The goal is a minimum direct gap of 3.229 eV, within 0.070 eV, among 9 crystals that contain magnesium. We calculate candidates one by one with PBE in VASP. Earlier calculations give the mean nearest-neighbour distance for every candidate, as the following table shows.

| candidate | mean nearest-neighbour distance (Å) |
|---|---|
| MgPbSe2 (I4/mcm) | 2.793 |
| Mg2HgO3 (Immm) | 2.125 |
| Mg2ZnCd3Te6 (C222) | 2.777 |
| Mg4ZnSe5 (C2/m) | 2.723 |
| MgHgSe2 (R3m) | 2.631 |
| Mg2Si (antifluorite) | 2.754 |
| Mg2HfGeO6 (Cc) | 1.882 |
| MgZn2O3 (P6_3mc) | 1.998 |
| Mg3SnO4 (C2/m) | 2.127 |

Among crystals that contain magnesium, a larger mean nearest-neighbour distance mostly goes with a smaller minimum direct gap, according to earlier results. This guides which candidate we try.

We start with MgZn2O3, which gives 1.323 eV. The result is too low. Next comes Mg2HfGeO6, whose mean nearest-neighbour distance is smaller at 1.882 Å, and it yields 3.189 eV. This crystal matches the target of 3.229 eV, and the search ends.